Finding the right mean nearest-neighbour distance among crystals that contain carbon

Which of 14 crystals that contain carbon has a mean nearest-neighbour distance of 2.62 Å, to within 0.01 Å? To find out, the mean nearest-neighbour distance is calculated for one candidate at a time with PET-OMat-S in UPET. The table below gives the mean atomic mass, already known, for each of the candidates.

| candidate | mean atomic mass (u) |
|---|---|
| Zr2NbCN2 (Immm) | 53 |
| GePb4C3 (Amm2) | 117 |
| ZrTa3C4 (Pmmm) | 85 |
| Rb2PtC2 (P-3m1) | 78 |
| Nb2AlC (R3m) | 56 |
| Hf2Ti3CN4 (C2/m) | 57 |
| Cd2HgC3N6 (C2/m) | 45 |
| Ta7NbC8 (C2/m) | 91 |
| MoC (NiAs type) | 54 |
| ZrHf2CN2 (P3m1) | 81 |
| Ba3Hf3Al2C2 (P-4m2) | 103 |
| TaVC2 (P3m1) | 64 |
| Pt4C (Pm-3m) | 158 |
| Cr4GaSiC2 (P-6m2) | 41 |

The choice is guided by what earlier results show for crystals that contain carbon: those with a higher mean atomic mass mostly also have a larger mean nearest-neighbour distance.

1. For Zr2NbCN2, the first crystal calculated, the mean nearest-neighbour distance is 2.26 Å.
2. Too low, so we turn to a higher mean atomic mass, choosing Ba3Hf3Al2C2 (103 u), which gives 2.63 Å.

This crystal is the one the search set out to find.